The search covers 11 crystals of space group P-6m2 that contain nitrogen, with the goal of a density of 7.1 g/cm³ within 0.3 g/cm³. One candidate at a time is calculated with r2SCAN, run in VASP. Each candidate's mean atomic mass, which is already available, is given in the table below.

| candidate | mean atomic mass (u) |
|---|---|
| Ta2WN3 | 97.96 |
| TaNb4N5 | 62.26 |
| HfV5N6 | 43.10 |
| Ta2Nb2CrN5 | 66.97 |
| Cr3W2N5 | 59.37 |
| CdSiN2 | 42.13 |
| CrMo2N3 | 47.65 |
| HfTa5N6 | 97.27 |
| HfNb5N6 | 60.59 |
| Nb2MoCN2 | 53.63 |
| MoN2 | 41.32 |

Among crystals of space group P-6m2 that contain nitrogen, a higher mean atomic mass has mostly gone together with a higher density in earlier results, and the search uses this as a guide.

The search starts with TaNb4N5. Its calculated density is 9.5 g/cm³. To bring the value down toward the target, we move to a lower mean atomic mass with HfV5N6, whose mean atomic mass is 43.10 u. Its result is 7.9 g/cm³. As the result exceeds the target, we turn to a crystal with a lower mean atomic mass, namely MoN2 (41.32 u), which yields 7.2 g/cm³. This crystal is therefore the one that was looked for, and the search ends here.